Screening crystals of two elements by minimum direct gap

The task: find, among 10 crystals of two elements, a crystal whose minimum direct gap is 1.04 eV, within 0.10 eV. Each candidate gets its own PBE calculation in GPAW with local orbitals. The structures come from an earlier relaxation with r2SCAN. We already know the mean atomic mass of every candidate, as the table shows.

```json
[
  {"candidate": "SrC2 (I4/mmm)", "mean atomic mass (u)": 37.2},
  {"candidate": "AlSb (wurtzite)", "mean atomic mass (u)": 74.4},
  {"candidate": "MgF2 (Pa-3)", "mean atomic mass (u)": 20.8},
  {"candidate": "SiGe2 (P3m1)", "mean atomic mass (u)": 57.8},
  {"candidate": "Ru2Ge3 (P-4c2)", "mean atomic mass (u)": 84.0},
  {"candidate": "Os2Ge3 (P-4c2)", "mean atomic mass (u)": 119.7},
  {"candidate": "MgC2 (I4/mmm)", "mean atomic mass (u)": 16.1},
  {"candidate": "AlSb (zinc blende)", "mean atomic mass (u)": 74.4},
  {"candidate": "PbSe (rock salt)", "mean atomic mass (u)": 143.1},
  {"candidate": "SrSe (rock salt)", "mean atomic mass (u)": 83.3}
]
```

For crystals of two elements, earlier results link a higher mean atomic mass to a smaller minimum direct gap in most cases. We let this steer the search. We begin the search with MgC2 and obtain 3.68 eV. That is too high, so we turn to a crystal with a higher mean atomic mass: AlSb (wurtzite), with 74.4 u. It gives 1.05 eV. This is the crystal we are looking for, so the search stops here.